### Screening crystals that contain tin by transverse speed of sound

Task: among 16 crystals that contain tin, find one with a transverse speed of sound of 3.1 km/s, within 0.1 km/s. I compute one candidate at a time, using SevenNet-0 in SevenNet. The mean atomic mass of each candidate is already known:

<table>
<tr><th>candidate</th><th>mean atomic mass (u)</th></tr>
<tr><td>Cu3Ag3Au2Sn4 (P2/m)</td><td>115</td></tr>
<tr><td>CdSnF4 (R-3m)</td><td>51</td></tr>
<tr><td>SnO2 (rutile)</td><td>50</td></tr>
<tr><td>CuAg6Pd5Sn4 (Fmm2)</td><td>107</td></tr>
<tr><td>Sn4PbTe4Se (I4/mmm)</td><td>127</td></tr>
<tr><td>Sr2Ca4GeSnO2 (Cmmm)</td><td>56</td></tr>
<tr><td>Zn2SiSnAs4 (Ama2)</td><td>72</td></tr>
<tr><td>NiCu2Sn (Amm2)</td><td>76</td></tr>
<tr><td>Cu5Au5Sn2 (P2)</td><td>128</td></tr>
<tr><td>K2SiSnCO7 (P2_1/m)</td><td>29</td></tr>
<tr><td>Mg2SiSnN4 (Pc)</td><td>31</td></tr>
<tr><td>Ca2SnPbO6 (P4/mmm)</td><td>50</td></tr>
<tr><td>MoSnS4 (Imma)</td><td>57</td></tr>
<tr><td>HfRuSn2O6 (C2/m)</td><td>61</td></tr>
<tr><td>LiGaSn2O6 (R3)</td><td>41</td></tr>
<tr><td>BaZr2SnO6 (Pmm2)</td><td>53</td></tr>
</table>

I rely on a trend seen in earlier results for crystals that contain tin: a higher mean atomic mass usually means a lower transverse speed of sound.

I begin with HfRuSn2O6 and get a transverse speed of sound of 2.7 km/s.

That is below the target. Next is SnO2, with a lower mean atomic mass of 50 u. Result: 3.4 km/s.

Linear estimate: the target lies near a mean atomic mass of 55 u. The closest remaining candidate is Sr2Ca4GeSnO2 (56 u), which gives 2.7 km/s.

A straight line through the last two results puts the target at a mean atomic mass of about 53 u. Of those left, BaZr2SnO6 comes nearest, at 53 u. It gives 3.1 km/s.

That is the crystal sought. I needed four runs to find it.